At which pressure does the change in volume per atom of MgZn2O3 (P-3m1) reach -3.9 %, within 0.3 %? We answer this with calculations using PBE+D4 in the unnamed code. Settings in between cannot be run. The allowed settings are 3, 6, 9 and 12 GPa.

We start at 9 GPa. The result is -4.7 %. The value is too low. To find the direction, we try 12 GPa. This gives -6.0 %.

Draw a straight line through the last two results. It meets the target near 7.2 GPa. The closest setting we can use is 6 GPa, which gives -3.3 %. The settings 6 GPa and 9 GPa sit next to each other, and -3.9 % lies between their results. The tolerance is not met by either. The nearest result is -3.3 %, from 6 GPa. A straight line through both results crosses -3.9 % at about 7.3 GPa.